### Ni2HgSi (P4/mmm) and pressure: a step-by-step search for a wanted maximum zone-centre phonon frequency without LO shift

Here we search for the pressure that brings the maximum zone-centre phonon frequency without LO shift of Ni2HgSi (P4/mmm) to 334 cm⁻¹, to within 2 cm⁻¹. Each trial is a calculation with PBE in VASP. Only 0, 4, 8, 12 and 16 GPa are available as settings for the runs, and any answer must be chosen from among them.

Our first calculation, at 4 GPa, yields 324 cm⁻¹.

The value is below the target. Since one run does not show the direction, we try 12 GPa next and get 346 cm⁻¹.

A straight line through the last two runs reaches the target at about 7.6 GPa. The nearest setting available is 8 GPa, and it gives 335 cm⁻¹.

This is close enough to 334 cm⁻¹ to count as a match, so no further runs are needed. In total we made three runs.